The aim of this series is to determine at which pressure the mean nearest-neighbour distance of BaCaHf2O6 (Pmm2) reaches 2.144 Å, within 0.001 Å. Calculations with PET-OMat-S+D3(BJ) in UPET 0.3.1 are used to answer this. The runs are restricted to 0, 2, 4 and 6 GPa, and no other settings are available.

The initial run was made at 4 GPa and produced 2.150 Å.

Because pressure usually brings the atoms closer together, a value that is too high indicates which side of the range to pursue. The run at 6 GPa was chosen on that basis and yields 2.144 Å. The tolerance is met, and the search is accordingly closed.